For HfTi2VO8 (Pmmm), which strain along [001] under uniaxial stress gives a volume per atom of 11.145 Å³, to within 0.020 Å³? Calculations with PBE, run in VASP, will tell us. Calculations can only be run at the following settings: -2, -1, 0, +1 and +2 %.

Starting at 0 %, we obtain 11.062 Å³. Our value is too low. It is known that stretching a crystal usually gives it more volume, so the search continues with +1 %. This gives 11.144 Å³. This is within the tolerance, so the search stops here.